The task was to find, among 12 crystals of space group P6_3mc, one whose mean nearest-neighbour distance was 1.8948 Å within 0.0300 Å. Candidates were calculated one at a time with PET-OMAD-S in UPET 0.3.1.

The mean atomic mass was already known for each candidate and is listed below.

| candidate | mean atomic mass (u) |
|---|---|
| TiC | 30 |
| Sc3GaN4 | 33 |
| CsSnP | 94 |
| Zn2CdO3 | 49 |
| TaSiC2 | 58 |
| YAuGe | 120 |
| WN | 99 |
| TaC | 96 |
| Mg2Ni3O8 | 27 |
| BeHgS2 | 68 |
| AlGa2Sb3 | 89 |
| WSiC2 | 59 |

For crystals of space group P6_3mc, a higher mean atomic mass had mostly come with a larger mean nearest-neighbour distance in earlier results, so the search followed that trend. The search began with YAuGe, at 2.7266 Å. This was too high, so the next candidate had a lower mean atomic mass: TaSiC2, at 58 u. It gave 1.9564 Å. From a straight line through the two latest results, the target lay near a mean atomic mass of 53 u. We took Zn2CdO3, at 49 u, and obtained 1.9925 Å. Zn2CdO3 did not follow the rule of thumb, and its result moved away from the target. The mean atomic mass was clearly not all that mattered, and we kept going. Since the result was too high, we chose Sc3GaN4, with a lower mean atomic mass of 33 u. It gave 2.0286 Å. Contrary to the rule of thumb, Sc3GaN4 took the result further from the target. The mean atomic mass alone did not decide the outcome, and we continued. To bring the value down, we picked Mg2Ni3O8, with a lower mean atomic mass of 27 u, and obtained 1.8779 Å. This was the crystal being looked for, and the search ended there.